## Finding a crystal with a set effective hole mass among crystals that contain gallium

Which of 16 crystals that contain gallium reaches an effective hole mass of 0.17 mₑ, within 0.01 mₑ? We answer this with r2SCAN+rVV10 in VASP 6.6.1, calculating one candidate at a time. The crystal structures come from an earlier relaxation with PBE+D3(BJ).

Each candidate already has a band gap from earlier calculations. The table collects these values.

| candidate | structure | band gap (eV) |
|---|---|---|
| Ga2TeSe | P-6m2 | 0.514 |
| GaS | P6_3mc | 1.798 |
| GaBP2 | R3m | 0.542 |
| GaS | P6_3/mmc | 1.795 |
| GaInSeS | P-3m1 | 1.024 |
| GaIn3Se2S2 | P3m1 | 0.959 |
| Al2Ga2Te2SeS | P3m1 | 1.004 |
| GaIn3Se4 | P3m1 | 0.704 |
| GaInS2 | R3m | 1.350 |
| GaB5Sb3N3 | C2 | 0.556 |
| GaIn5Te2Se4 | Cm | 0.457 |
| GaInSe2 | P6_3mc | 0.799 |
| Ga2SeS | P3m1 | 1.550 |
| Ga6In2TeSe7 | P3m1 | 0.770 |
| AlGaCl6 | C2 | 4.227 |
| Ga2InSe2S | Cm | 1.213 |

Among crystals that contain gallium, a larger band gap mostly goes with a larger effective hole mass, according to earlier results. The search uses this to pick candidates.

First, we calculate GaIn3Se2S2 and obtain 0.27 mₑ. To bring the value down, the next candidate is GaIn3Se4, with a smaller band gap of 0.704 eV. It gives 0.20 mₑ. The last two results, joined by a straight line, point to a band gap of about 0.595 eV. Of the candidates left, GaB5Sb3N3 lies closest with 0.556 eV. It gives 0.30 mₑ. Against the rule of thumb, GaB5Sb3N3 lands further from the target. The band gap alone does not decide the outcome. Since the value is too high, we move to a smaller band gap and calculate GaIn5Te2Se4 (0.457 eV), which yields 0.15 mₑ. The result falls short of the target. We pick Ga2TeSe, with a larger band gap of 0.514 eV, and obtain 0.16 mₑ. This is the crystal the search looks for, so the search stops.